**Strain along [1-100] under uniaxial stress needed to reach a target density for MnCo2 (CdI2 type)**

Sought here is the strain along [1-100] under uniaxial stress that gives MnCo2 (CdI2 type) a density of 9.704 g/cm³ within 0.007 g/cm³. The values come from LDA in CP2K. Runs are possible only at -1, 0, +1 and +2 %.

The search begins at 0 %, with a result of 9.802 g/cm³. So far the result is too high. Because stretching a crystal usually lowers its density, the search turns to +2 %. The run there gives 9.707 g/cm³. The target of 9.704 g/cm³ is met within the tolerance, and the search is complete after two runs.